Target: a volume per atom of 23.21 Å³ for Cd2SeS (P-4m2), within 0.30 Å³. Setting to vary: share of Cd replaced by Zn. Each value is calculated with PBE in Quantum ESPRESSO 7.5. The setting is limited to a fixed set. It can take 0, 25, 50, 75 and 100 %, and nothing in between.

We start at 25 %. The result is 26.24 Å³. The value is too high. We do not yet know the direction, so we try 0 %. This gives 27.93 Å³.

From the last two runs, a linear estimate gives about 70 %. The closest setting we can use is 75 %. This gives 23.19 Å³. That is close enough to 23.21 Å³. We stop here.